The question for ZrO2 (P2_1/c) is at which strain along [100] under uniaxial stress its volume per atom reaches 12.158 Å³, within 0.010 Å³. We answer it with SevenNet-l3i5 calculations in SevenNet. The calculations can be done at -1.2, 0, +1.2 and +2.4 % and at no other settings.

A first run at +2.4 % yields 12.364 Å³. Our current value was too high. Physics helps here: stretching a crystal usually gives it more volume. That fixes the side of the next setting, +1.2 %, and the run there gave 12.302 Å³. The last two runs define a straight line that crosses the target at about −1.6 %. At −1.2 %, the closest setting we can use, the result is 12.161 Å³. This result is inside the tolerance, so the search is complete.